The question is which strain along [001] under uniaxial stress gives TiO2 (P4_2/mnm) a minimum direct gap of 1.79 eV, within 0.01 eV. It was answered by calculations with PBE in FLEUR. Calculations are available only at the following settings: -2, -1, 0, +1 and +2 %.

At 0 %, the starting point, the result is 1.84 eV.

That is too high, and one run alone does not show which way to move, so a second run was made at -2 %. It gives 1.89 eV.

From the last two runs, a linear estimate places the target at about +2.0 %. At +2 %, the closest available setting, the result is 1.78 eV.

That meets the target within the tolerance, which ends the search after three runs.